## On the choice of biaxial strain in the (11-20) plane for a specified strain normal to the plane in ScZnInO4 (R3m)

Calculations with PET-OMat-S, carried out in UPET 0.3.1, are used to find the biaxial strain in the (11-20) plane at which ScZnInO4 (R3m) has a strain normal to the plane of 0.7 %, to within 0.2 %. At settings other than -1.6, -0.8, +0.8 and +1.6 %, no runs could be done.

The calculation at +0.8 % serves as a starting point and gives −0.7 %.

It is known that a crystal that is stretched in a plane usually gets thinner across it. With the current value too low, the search therefore moves to −1.6 %, where the result is 1.6 %.

Drawing a straight line through the two most recent results gives an estimate of about −0.66 %. At the nearest available setting, −0.8 %, the value is 0.8 %.

This result is close enough to the target of 0.7 %, so the search stops here, after three runs in total.

The runs described above are listed below in the order in which they were carried out.

```
strain (%)  normal strain (%)
0.8                      −0.7
−1.6                      1.6
−0.8                      0.8
```